The aim was to find the uniaxial strain along z at which the volume per atom of Hf (hcp) reached 21.96 Å³, within 0.04 Å³. Calculations with PBEsol in the unnamed plane-wave code were used. Runs were possible only at -2.5, -2, -1.5, -1, -0.5, 0, +0.5, +1, +1.5, +2 and +3 %.

The search started at 0 %, which gave 21.61 Å³. It is known that stretching a crystal usually gives it more volume. Because the current value was too low, +1 % was chosen next. It gave 21.83 Å³. From a straight line through the last two points, the target lay at about +1.59 %. A run at the nearest available setting, +1.5 %, returned 21.94 Å³. That met the target of 21.96 Å³ within the tolerance, which closed the search.